A screen of crystals of space group R3m by effective hole mass

Which of 10 crystals of space group R3m has an effective hole mass of 0.9 mₑ, within 0.1 mₑ? The effective hole mass is calculated with LDA in VASP 6.6.1, one candidate at a time. All structures were first relaxed with PBE. Only then were the listed properties calculated, with a different method.

Previous calculations provide the minimum direct gap of each candidate. They are listed in the table below.

```
candidate   minimum direct gap (eV)
Al2AsP                        1.971
Sc3AlGaN5                     1.438
MgAlInO4                      2.598
LiGaAsI                       0.557
ZnPbSeS                       1.309
TiSnPb2O6                     2.538
AlGa2In2P5                    0.714
MgPbSeS                       2.010
Al3Ga2AsP4                    1.230
Sc3AlInN5                     1.546
```

Earlier data on crystals of space group R3m show a tendency that helps here. Those with a larger minimum direct gap mostly also have a larger effective hole mass, and the next candidate is chosen accordingly.

The first candidate is Al2AsP, with an effective hole mass of 0.3 mₑ. Since the result lies below the target, we turn to a crystal with a larger minimum direct gap. This is TiSnPb2O6, at 2.538 eV, and it gives 0.9 mₑ. This crystal meets the target of 0.9 mₑ, and the search stops after two runs.